## Searching among films that contain calcium for a chosen electron affinity

Among 11 films that contain calcium, I looked for one with an electron affinity of 1.082 eV within 0.100 eV, calculating the electron affinity with PBE in CP2K for one candidate at a time. The structures used here had been relaxed with PBEsol in advance. The following table gives the previously calculated band gap for each candidate.

```
candidate,crystal structure,film,band gap (eV)
CaGe2(11-20),P6_3mc,8.0 Å,0.40
CaLi4MgSi2(11-20),R3m,6.7 Å,0.17
CaLi2GeO4(100),I-42m,12.8 Å,3.59
CaAlInO4(11-20),R3m,5.1 Å,1.74
CaF2(001),Pnma,13.9 Å,6.61
CaMgTe2(11-20),P3m1,4.7 Å,2.23
CaSc2ZrO6(010),P2_1/c,5.1 Å,3.45
SrCaAl4Si4(11-20),–,"8 Å, Sr at the surface",0.36
CaCuP(11-20),P6_3/mmc,4.0 Å,0.92
CaH2(010),Pnma,5.3 Å,3.32
Ca2SnO4(010),Pbam,4.8 Å,2.47
```

Within films that contain calcium, earlier calculations show that the electron affinity mostly moves against the band gap, such that a larger band gap means a smaller electron affinity. The search followed this trend.

1. The search opened with CaCuP(11-20), which yielded 2.896 eV.
2. With the result too high, I selected CaLi2GeO4(100), which has a larger band gap of 3.59 eV. It yielded 3.404 eV.
3. The result for CaLi2GeO4(100) moved away from the target, contrary to the rule of thumb, so the band gap is evidently not all that matters. I continued the search nonetheless. Since the result is above the target, the next candidate was CaF2(001), with a larger band gap of 6.61 eV. This gave 1.018 eV.

This agrees with 1.082 eV within the tolerance, so no further candidates needed to be examined.